## Search for a target density of states near the Fermi level among crystals that contain thorium

Aim: find which of 12 crystals that contain thorium reaches a density of states near the Fermi level of 0.780 states/eV per atom, give or take 0.040 states/eV per atom. Method r2SCAN+D3(BJ)-ATM, program unnamed, one crystal at a time.

From earlier calculations I already have the volume per atom of each candidate:

| candidate | structure | volume per atom (Å³) |
|---|---|---|
| Th2In | I4/mcm | 30.4 |
| ThGaSi | I-4m2 | 21.2 |
| Th2Tl | I4/mcm | 30.8 |
| Th2Ag | I4/mcm | 27.7 |
| Th2Al | I4/mcm | 27.8 |
| ThSb | CsCl type | 28.5 |
| ThAs | CsCl type | 24.0 |
| ThSn | CsCl type | 28.8 |
| ThBi | CsCl type | 30.2 |
| ThCu2Si2 | I4/mmm | 16.4 |
| ThP | CsCl type | 22.2 |
| ThLuAl6 | P-6m2 | 19.8 |

For crystals that contain thorium, earlier results suggest that the density of states near the Fermi level is mostly higher where the volume per atom is larger. I pick candidates on that basis.

Run 1 is ThBi, giving 0.990 states/eV per atom. Too high. I switch to a smaller volume per atom, choosing Th2Ag at 27.7 Å³: 1.178 states/eV per atom. For Th2Ag the value went the wrong way despite its volume per atom, so the rule of thumb does not hold every time. The search continues. Since the value is too high, I pick ThP, whose volume per atom is smaller at 22.2 Å³. Result: 0.725 states/eV per atom. A straight line through the last two results puts the target at a volume per atom of about 22.9 Å³. Of the candidates left, ThAs is nearest (24.0 Å³), and it gives 0.773 states/eV per atom. That is the one. I stop here.